### Matching a wanted Young's modulus among crystals that contain silicon

Among 9 crystals that contain silicon, we look for one whose Young's modulus is 134 GPa, give or take 4 GPa, using SevenNet-l3i5 in SevenNet 0.13.0 to calculate one candidate after another.

Each candidate's formation energy has been calculated before. The values are as follows.

```json
[
  {"candidate": "Pt2Ru2SiGe (R3m)", "formation energy (eV/atom)": -0.3265},
  {"candidate": "Co2Ru2Si3Ge (Pm)", "formation energy (eV/atom)": -0.4821},
  {"candidate": "W2MoSi6 (C222)", "formation energy (eV/atom)": -0.3598},
  {"candidate": "Si3SnC2 (P321)", "formation energy (eV/atom)": 0.3310},
  {"candidate": "ScAlSi2O7 (C2)", "formation energy (eV/atom)": -2.9894},
  {"candidate": "ZrHfSiGeO8 (I-4)", "formation energy (eV/atom)": -2.8000},
  {"candidate": "Ni4Si3Ge (P2_1)", "formation energy (eV/atom)": -0.3685},
  {"candidate": "HfCoSi2 (Pmma)", "formation energy (eV/atom)": -0.4554},
  {"candidate": "TiSiO4 (Cmmm)", "formation energy (eV/atom)": -2.7660}
]
```

Within crystals that contain silicon, earlier results link a higher formation energy to a lower Young's modulus in most cases. That link steers the choice. The first candidate is HfCoSi2, with a Young's modulus of 165 GPa. Since the result is too high, the search turns to Si3SnC2, whose formation energy is higher at 0.3310 eV/atom. Its result is 135 GPa. That matches the target of 134 GPa within the tolerance, so the search ends with this crystal.